Finding the share of Ni replaced by Li that gives NiH (rock salt) a target Poisson's ratio

At which share of Ni replaced by Li does the Poisson's ratio of NiH (rock salt) reach 0.15, within 0.04? Calculations with PBEsol in Quantum ESPRESSO answer this. Calculations are available only at the following settings: 0, 25, 50 and 100 %.

At 0 %, the result is 0.34. Starting at an extreme setting gave a value above the target. The remaining candidates therefore all lie on one side, and 50 % is tried next. The result is 0.25. The last step went the right way but not far enough, so 100 % comes next. It gives 0.07. No available setting reaches the tolerance. The results for 50 % and 100 %, which are neighbours, lie on either side of the target of 0.15. Choosing the closer one gives 100 % with 0.07. On a straight line between them the target lies at about 78 %.

All runs from this section are collected in the following table in the order they were carried out.

| share replaced (%) | Poisson's ratio |
|---|---|
| 0 | 0.34 |
| 50 | 0.25 |
| 100 | 0.07 |